### A crystal with a chosen shear modulus, picked from crystals that contain tungsten

Among 9 crystals that contain tungsten, which one has a shear modulus of 37.1 GPa, within 0.6 GPa? PET-MAD-S 1.6+D3(BJ) calculations in UPET 0.3.1 are run for one candidate at a time.

Earlier calculations give the formation energy of each candidate:

| candidate | structure | formation energy (eV/atom) |
|---|---|---|
| WMoTe4 | P-6m2 | −0.200 |
| WMoTeS3 | Cm | −0.817 |
| W3MoSe2S6 | Imm2 | −0.929 |
| W2TeSe3 | Imm2 | −0.477 |
| Cu2WSe2S2 | Cmm2 | −0.464 |
| W2TeSe3 | P-6m2 | −0.468 |
| W2TeSe3 | P2_1/m | −0.473 |
| W2MoSeS5 | Cm | −0.974 |
| W3MoTe4Se4 | Pmm2 | −0.381 |

For crystals that contain tungsten, earlier results indicate that the shear modulus is mostly lower where the formation energy is higher. The search uses this to decide which candidate to try.

Cu2WSe2S2 is calculated first. It gives 15.9 GPa.

Too low, so the search moves to a lower formation energy. W2MoSeS5 has −0.974 eV/atom and gives 39.1 GPa.

A straight line through the last two points meets the target near a formation energy of −0.930 eV/atom. Among those left, W3MoSe2S6 is nearest with −0.929 eV/atom. Its result is 30.6 GPa.

The search ended without a match after three runs. The results so far and the search rule place the wanted formation energy between −0.974 eV/atom and −0.929 eV/atom. None of the untried candidates falls in that range. The closest result was that of W2MoSeS5, with 39.1 GPa.